## Dependence of the in-plane stress of MgZnTe2 (P3m1) on the biaxial strain in the (0001) plane

This section determines the biaxial strain in the (0001) plane that brings the in-plane stress of MgZnTe2 (P3m1) to 1.786 GPa, to within 0.200 GPa, using PBE+D3 as implemented in VASP. Calculations are available only at the settings -2.4, -1.2, +1.2 and +2.4 %.

The first run, at −2.4 %, gives −2.051 GPa. It is established that more stretching needs more tensile stress. Since the value so far is too low, the search moved to −1.2 %, where the calculation gave −0.989 GPa. From the last two runs, a linear estimate puts the target at roughly +1.9 %. At +2.4 %, the nearest setting available, the result is 1.746 GPa. Since this value is within the tolerance of the target value, no further runs are needed.